Calculations with PBE, performed in the unnamed plane-wave code, are used to determine the strain along [001] under uniaxial stress at which the mean nearest-neighbour distance of CoNi3O4 (Cmmm) equals 2.0958 Å to within 0.0010 Å. Calculations are available only at the following settings: 0, +1, +2 and +3 %.

The first run, at +2 %, gives 2.0859 Å.

This is below the target, and a single run does not show in which direction to move. A second run is therefore made at +1 %, giving 2.0961 Å.

This value satisfies the tolerance, and the search therefore ends.

Interpolated between the runs, the setting that gives exactly 2.0958 Å lies near +1.03 %.